## Screening of crystals of space group I4/mmm for a target density

The search covers 9 crystals of space group I4/mmm, with the aim of finding a density of 4.904 g/cm³ (tolerance 0.400 g/cm³). Candidates were calculated one after another with r2SCAN+SOC in the unnamed plane-wave code. For all candidates, the mean atomic mass is already known and is given in the following table.

| candidate | mean atomic mass (u) |
|---|---|
| Zr4CN2 | 57.8 |
| VW2 | 139.5 |
| Al6CuPt2 | 68.4 |
| Hf2Ag | 155.0 |
| Tl2BC2 | 88.7 |
| Y2Al5In | 53.4 |
| W3Ge4 | 120.3 |
| Au3Pd | 174.3 |
| Ge2BC2 | 36.0 |

Among crystals of space group I4/mmm, a higher mean atomic mass has mostly gone with a higher density in earlier results, and the selection was made accordingly.

Starting with Zr4CN2, the density comes out as 6.762 g/cm³. Since the value exceeds the target, Ge2BC2 was taken next because of its lower mean atomic mass of 36.0 u. The result is 4.879 g/cm³. With this result within the tolerance, the search is complete. It required two runs.